**Selecting among films with (11-20) faces by ionisation energy**

Here the aim is to find, among 10 films with (11-20) faces, one with an ionisation energy of 4.62 eV, within 0.08 eV. The calculations use PBE in CP2K and cover one candidate at a time. Before these calculations, the structures were relaxed with r2SCAN.

Earlier calculations give the band gap for every candidate. They are listed below.

```
candidate	crystal structure	film	band gap (eV)
GaInSb2(11-20)	R3m	6.8 Å	0.2
SiGe(11-20)	P-6m2	5.9 Å, H-capped	2.0
MgCdS2(11-20)	R-3m	3.8 Å	1.6
KYS2(11-20)	R-3m	8.1 Å	2.5
LuGaO3(11-20)	R3c	5.4 Å	2.7
Rb2PtC2(11-20)	P-3m1	11.0 Å	0.7
SrAgAs(11-20)	P6_3/mmc	4.4 Å	0.6
AlGa2Sb3(11-20)	P3m1	8.8 Å	0.7
HgSe(11-20)	wurtzite	8.9 Å	0.9
GaIn4P5(11-20)	R3m	8.2 Å	1.4
```

The choice is guided by earlier results. For films with (11-20) faces, those with a larger band gap mostly show a higher ionisation energy. The search begins with KYS2(11-20), which gives 4.71 eV. This lies above the target. A crystal with a smaller band gap is tried next: SiGe(11-20), at 2.0 eV. The result is 5.13 eV. Against the rule of thumb, SiGe(11-20) moved the result away from the target. So the band gap is only a rough guide. The search goes on. To lower the result, a crystal with a smaller band gap is selected: MgCdS2(11-20) (1.6 eV). Its calculation yields 5.73 eV. The value for MgCdS2(11-20) does not follow the rule of thumb. It moved away from the target. Other factors besides the band gap matter. The search continues. Since the value is too high, a candidate with a smaller band gap is chosen next. This is HgSe(11-20), whose band gap is 0.9 eV, and its result is 5.45 eV. The value is too high. So the search moves to a smaller band gap. The next candidate is GaInSb2(11-20) (0.2 eV), which gives 4.63 eV. This crystal fits. Five runs were made in all.